**Setting the strain along [111] under uniaxial stress to get the target Fermi velocity for Zr3Sn (Fm-3m)**

The question was what strain along [111] under uniaxial stress brings the Fermi velocity of Zr3Sn (Fm-3m) to 2.17 ×10⁵ m/s, give or take 0.01 ×10⁵ m/s. I searched for the answer with PBEsol in the unnamed plane-wave code. Runs are possible only at 0, +1.5, +3 and +4.5 %.

My first run, at 0 %, gave 2.31 ×10⁵ m/s.

The value from my first run was too high, and that run had used the last setting available in that direction. That left one side only, so I tried +3 % and got 2.17 ×10⁵ m/s. Close enough to the target, so I stopped here.